Determination of the share of W replaced by Mo at which NbW3Te8 (Pm) reaches a specified lattice parameter c

The question addressed here is what share of W replaced by Mo gives NbW3Te8 (Pm) a lattice parameter c of 13.22 Å, within 0.01 Å. It is answered by a sequence of PBE+D3(BJ) calculations in the unnamed code. Calculations are available only at the following settings: 0, 33.3, 66.7 and 100 %.

Starting at 0 %, the value obtained is 13.27 Å. At the extreme setting used first, the value was too high. This leaves only the settings on one side to be tried. The run at 33.3 % gives 13.22 Å. The result is within the tolerance, so no further run is needed. In total, two runs were made.